Calculations with PET-OMAD-S in UPET 0.3.1 were used to determine at which share of Li replaced by Na the mean nearest-neighbour distance of LiH (rock salt) comes to 2.13 Å, within 0.02 Å. Runs are available at 0, 25, 50, 75 and 100 % and at no other settings, which means the setting in question can only be one of these.

The search begins at 50 %, where the result is 2.22 Å. Since the value is too high and one run cannot indicate the direction, a second calculation is carried out at 100 %, with a result of 2.40 Å.

Drawing a straight line through the two most recent points puts the target at roughly 25 %, and the run at 25 %, the nearest available setting, yields 2.13 Å. The target of 2.13 Å is reached at 25 %, which gives 2.13 Å, after three runs.